## Selecting from crystals of two elements by electronic permittivity

To find an electronic permittivity of 4.68 within 0.10 among 12 crystals of two elements, candidates are calculated one at a time with PBE+D3(BJ)-ATM in the unnamed plane-wave code. Values of minimum direct gap for all candidates, taken from earlier calculations, are as follows.

```json
[
  {"candidate": "AlN", "structure": "wurtzite", "minimum direct gap (eV)": 4.2},
  {"candidate": "As2O3", "structure": "P-3m1", "minimum direct gap (eV)": 1.7},
  {"candidate": "AlN", "structure": "P6_3/mmc", "minimum direct gap (eV)": 3.4},
  {"candidate": "GaN", "structure": "wurtzite", "minimum direct gap (eV)": 1.8},
  {"candidate": "GaN", "structure": "zinc blende", "minimum direct gap (eV)": 1.7},
  {"candidate": "TiO2", "structure": "P4_2/mnm", "minimum direct gap (eV)": 1.9},
  {"candidate": "Y2O3", "structure": "P-3m1", "minimum direct gap (eV)": 4.5},
  {"candidate": "SiO2", "structure": "P3_121", "minimum direct gap (eV)": 6.1},
  {"candidate": "GaN", "structure": "P6_3/mmc", "minimum direct gap (eV)": 1.3},
  {"candidate": "GeO2", "structure": "rutile", "minimum direct gap (eV)": 1.4},
  {"candidate": "La2O3", "structure": "P-3m1", "minimum direct gap (eV)": 4.0},
  {"candidate": "BN", "structure": "wurtzite", "minimum direct gap (eV)": 8.3}
]
```

Since earlier results for crystals of two elements show that a larger minimum direct gap mostly goes with a lower electronic permittivity, the choice follows this trend. For the first candidate, As2O3, the electronic permittivity is 10.99. A larger minimum direct gap should lower the result, so BN (8.3 eV) is calculated next, giving 4.61. It is thus the crystal sought, identified after two runs.